I looked for a crystal among 10 crystals that contain fluorine with a band gap of 3.3 eV within 0.3 eV, calculating one candidate at a time with PBEsol in Quantum ESPRESSO. Earlier calculations already give the formation energy of every candidate. They are listed below.

```json
[
  {"candidate": "ZnCd2Br4F2", "structure": "I4/mmm", "formation energy (eV/atom)": -1.2247},
  {"candidate": "CrInF4", "structure": "P-43m", "formation energy (eV/atom)": -1.9401},
  {"candidate": "Ca2OF2", "structure": "Cmmm", "formation energy (eV/atom)": -3.3103},
  {"candidate": "Li3Cl2F", "structure": "I4/mmm", "formation energy (eV/atom)": -2.1591},
  {"candidate": "CsCdF3", "structure": "cubic perovskite", "formation energy (eV/atom)": -2.4521},
  {"candidate": "KHF2", "structure": "R-3m", "formation energy (eV/atom)": -2.3653},
  {"candidate": "NaBrF2", "structure": "R-3m", "formation energy (eV/atom)": -1.6130},
  {"candidate": "PbHF", "structure": "half-Heusler", "formation energy (eV/atom)": -0.9246},
  {"candidate": "Na3Li2F5", "structure": "R-3m", "formation energy (eV/atom)": -2.7647},
  {"candidate": "KBrF4", "structure": "I4/mcm", "formation energy (eV/atom)": -1.7409}
]
```

For crystals that contain fluorine, earlier results show a smaller band gap mostly in those with a higher formation energy. The search follows this. I started with Na3Li2F5. Its band gap comes out as 6.8 eV. Above the target. KBrF4 has a higher formation energy, -1.7409 eV/atom, and gives 3.2 eV. This is the crystal I was looking for, so the search ends here.